The goal here is to find, among 13 crystals of space group P-6m2, a crystal with a minimum direct gap of 1.958 eV, within 0.100 eV. Each candidate is calculated separately with G0W0@PBE in ABINIT 10.8.3. The structures used here come from an earlier relaxation with PBE, not with the method of the present calculations. The following table shows the known mean atomic mass of each candidate.

```
candidate   mean atomic mass (u)
InAlN2                     42.45
LiScO2                     20.97
CsBa2AsCl2                 92.23
Be2GaN2Cl                  25.20
CsBa2PCl2                  84.91
LiInO2                     38.44
Na3BrCl2                   36.63
Ag3BrCl2                   79.07
YBe2N2Cl                   28.40
RbBa2PCl2                  77.00
RbPb2PBr2                 115.11
La2Se2S                    93.56
Y2Se2S                     73.56
```

Earlier results for crystals of space group P-6m2 show that those with a higher mean atomic mass mostly have a smaller minimum direct gap. We use this to guide the choice of the next candidate.

1. The first candidate is Be2GaN2Cl, with a minimum direct gap of 2.909 eV.
2. Since the result is above the target, we look for a higher mean atomic mass. LiInO2, at 38.44 u, gives 1.944 eV.

This crystal is the one we were looking for, so the search ends after two runs.